**Notes on biaxial strain in its plane and the target mean nearest-neighbour distance of WMoSe4 (single layer)**

Question: at which biaxial strain in its plane does the mean nearest-neighbour distance of WMoSe4 (single layer) reach 2.537 Å, within 0.001 Å? Calculations with GFN1-xTB in tblite are used to find out. The available settings are -0.5, 0, +0.5 and +1 %, and no others can be run.

First run at 0 %: 2.533 Å. Current value too low. As stretching a crystal usually moves its atoms apart, +1 % is the setting to try now. It gives 2.540 Å. The last two runs, joined by a straight line, put the target near +0.57 %. Next is +0.5 %, the nearest available, with 2.537 Å. Close enough to 2.537 Å. Stopped after three runs.